Screening of crystals that contain selenium by minimum direct gap

A crystal with a minimum direct gap of 1.520 eV (tolerance 0.070 eV) is sought among 13 crystals that contain selenium. Each candidate is calculated in turn, using LAK in VASP 6.6.1. Relaxation of the structures had been done with HSE06 in advance. For every candidate the mean atomic mass is known beforehand. It is given below.

```
candidate	mean atomic mass (u)
Ag2SiSe3 (Cmc2_1)	80.1
Al4HgAs4Se (R3m)	68.7
Mg3Hg2Se5 (I-4m2)	86.9
ZnCd4Te4Se (R3m)	110.4
AlCdAsSe (R3m)	73.3
ZnAl4As4Se (R3m)	55.2
MgSn2Pb2Se5 (Imm2)	107.1
SnPb4TeSe4 (R3m)	139.1
Mg5HgSe2S4 (P3m1)	50.7
Pb7Se2S5 (C2/m)	126.3
ZnAlAsSe (R3m)	61.6
Cd4HgTe4Se (R3m)	124.0
AlCuSe2 (I-42d)	62.1
```

The selection was guided by earlier results for crystals that contain selenium, according to which those with a higher mean atomic mass mostly have a smaller minimum direct gap. For AlCdAsSe, taken first, the minimum direct gap is found to be 2.038 eV. The value exceeds the target. A higher mean atomic mass is chosen, that of Mg3Hg2Se5 (86.9 u), giving 1.184 eV. By the linear estimate, the mean atomic mass should be about 81.5 u. Nearest among the remaining crystals: Ag2SiSe3, 80.1 u, giving 1.568 eV. This result meets the target of 1.520 eV, so the crystal sought has been found, after three runs.